### Choice of pressure to reach a specified density for Si2GeN4 (R3m)

This section determines, by PBEsol calculations in GPAW 26.7.0, the pressure that brings the density of Si2GeN4 (R3m) to 4.93 g/cm³ with a tolerance of 0.01 g/cm³. Runs may be carried out at 0, 4, 8 and 16 GPa, and at no other settings.

The first run, at 16 GPa, gives 5.18 g/cm³. The value so far is too high. Since pressure raises the density, the next setting lies on the side this indicates, and 8 GPa gives 5.06 g/cm³.

The last two points, joined by a straight line, meet the target at around −0.7 GPa. Taking the nearest available setting, 0 GPa, the result is 4.93 g/cm³. This is within tolerance of the target, so the search ends here.